The task is to find the share of Zr replaced by V at which ZrWSi (P-62m) has a density of states near the Fermi level of 0.52 states/eV per atom, to within 0.01 states/eV per atom. The calculations use r2SCAN in VASP. The data set covers the settings 0, 33.3, 66.7 and 100 % and no others.

A first calculation at 0 % yields 0.80 states/eV per atom.
The search began at one boundary of the settings, where the value proved too high. Moving to the only side left, it tries 66.7 % and finds 0.54 states/eV per atom.
Going on in the same direction, the next calculation is at 100 %. It gives 0.52 states/eV per atom.
Since this lies within the tolerance, the search is finished.